# Mean nearest-neighbour distance of In3AsP2 (P3m1) as a function of biaxial strain in the (0001) plane

For In3AsP2 (P3m1), the biaxial strain in the (0001) plane that gives a mean nearest-neighbour distance of 2.5738 Å within 0.0010 Å is determined with PET-OMat-S+D3(BJ), using UPET 0.3.1. Runs are restricted to -1.5, -0.75, 0, +0.75 and +1.5 %.

At 0 %, a value of 2.5655 Å is obtained in the first run. The value obtained so far is too low. Since stretching a crystal usually moves its atoms apart, +0.75 % was run next, and 2.5706 Å was obtained. By linear estimate, the target should be reached at about +1.22 %. The next run is therefore made at +1.5 %, which gives 2.5760 Å. 2.5738 Å is bracketed by the results for +0.75 % and +1.5 %, two neighbouring settings, but neither result is within the tolerance, so no setting is found. The nearest result, 2.5760 Å, was obtained for +1.5 %. Interpolation along a straight line between the two gives about +1.19 %.